We search for the strain along [11-20] under uniaxial stress that brings the density of NbMoSe4 (P-3m1) to 6.597 g/cm³, with a tolerance of 0.004 g/cm³. Each run uses r2SCAN+D3(BJ) in VASP. The calculations can be set up for the following settings and no others: -0.75, 0, +0.75 and +1.5 %.

At +1.5 %, the first calculation yields 6.514 g/cm³. It is known that stretching a crystal usually lowers its density. The value so far is too low, so the next run uses 0 %, with a result of 6.568 g/cm³.

Fitting a straight line to the last two results puts the target near -0.81 %. The run at -0.75 %, the nearest setting, gives 6.598 g/cm³. The deviation from the target of 6.597 g/cm³ is within the tolerance, so no further runs are needed.